Candidates are 11 crystals of two elements. Want maximum zone-centre phonon frequency without LO shift at 265 cm⁻¹, within 7 cm⁻¹. PBEsol in GPAW 26.7.0, one at a time. Mean atomic mass is already known for every candidate. Listed below.

\begin{tabular}{lrr}
\hline
candidate & structure & mean atomic mass (u) \\
\hline
SrRh2 & cubic Laves & 98 \\
ZnRe2 & I4/mmm & 146 \\
MgSe & wurtzite & 52 \\
OsPb & P2\_13 & 199 \\
SiSe2 & rutile & 62 \\
Li5Zr2 & R-3m & 31 \\
MgO & zinc blende & 20 \\
ScV & CsCl type & 48 \\
TaNi2 & I4/mmm & 99 \\
AlCu & CsCl type & 45 \\
Si3Sn5 & P-43m & 85 \\
\hline
\end{tabular}

We pick using a trend seen before in crystals of two elements. Those with a higher mean atomic mass mostly have a lower maximum zone-centre phonon frequency without LO shift. The trend is not assumed beyond crystals of two elements.

First calculation, Li5Zr2: 407 cm⁻¹.

The value is too high. With a higher mean atomic mass of 99 u, TaNi2 is next and gives 260 cm⁻¹.

The crystal we looked for is found. The search ends.